Finding the share of Si replaced by C that sets the heat capacity at 300 K of Si (diamond)

This search finds the share of Si replaced by C for which the heat capacity at 300 K of Si (diamond) equals 6.5 J/(K·mol of atoms) within 0.7 J/(K·mol of atoms). Calculations: PBE, VASP. Calculations exist for 0, 12.5, 62.5, 87.5 and 100 % and for no other settings.

First run: 12.5 %, giving 19.3 J/(K·mol of atoms). The result is above the target. A single run cannot tell the direction, so the next one is at 87.5 %. It gives 9.5 J/(K·mol of atoms). Still short of the target. We go on to 100 %, which gives 6.4 J/(K·mol of atoms). That matches 6.5 J/(K·mol of atoms) within the tolerance, and the search is done. Exactly 6.5 J/(K·mol of atoms) would need about 99.6 %, by interpolation between runs.